Searching crystals that contain zirconium for a chosen shear modulus

Among 9 crystals that contain zirconium, we search for one whose shear modulus equals 158.44 GPa to within 5.00 GPa. Each candidate is calculated in turn with PET-OMAD-S in UPET. As a starting point, the following table gives the formation energy of each candidate, taken from earlier calculations.

```
candidate           formation energy (eV/atom)
Zr2Nb2RuN5 (R3m)                         -1.18
ZrTi2Os3 (P-3m1)                         -0.57
ZrHf4NbC2N4 (Amm2)                       -1.56
Zr3Hf2C5 (R-3m)                          -0.96
ZrHf3Ti2N6 (Pm)                          -1.93
ZrHf3Si8 (Cm)                            -0.69
ZrTa2 (Fmmm)                              0.08
Zr2NbCN2 (P3m1)                          -1.49
ZrCd3 (I4/mmm)                           -0.10
```

The choice of candidates is guided by earlier results for crystals that contain zirconium, in which a higher formation energy usually came with a lower shear modulus.

Starting with ZrHf3Si8, we obtain a shear modulus of 91.45 GPa. As the value is too low, the next candidate should have a lower formation energy. For ZrHf4NbC2N4, with -1.56 eV/atom, the calculation gives 157.35 GPa. Since this result falls within the tolerance, this is the crystal that was sought, found after two runs.